Locating the strain along [110] under uniaxial stress that yields a desired mean nearest-neighbour distance for Cu3AsS4 (P-43m)

This section locates the strain along [110] under uniaxial stress at which the calculated mean nearest-neighbour distance of Cu3AsS4 (P-43m) equals 2.2580 Å, within 0.0008 Å. All runs use OFR2 in VASP 6.6.1. Only the settings -2, -1, 0, +1 and +2 % are admissible for the calculations.

A first calculation at +1 % returns 2.2645 Å.

The value obtained so far is too high. It is known that stretching a crystal usually moves its atoms apart, so the search moves to -1 % and obtains 2.2598 Å.

Drawing a straight line through the last two results points to about -1.8 %. The run at -2 %, closest to this, gives 2.2558 Å.

No available setting meets the tolerance. The target 2.2580 Å falls between the results for -2 % and -1 %, of which -1 % comes closest at 2.2598 Å, and a straight line between them reaches the target near -1.4 %.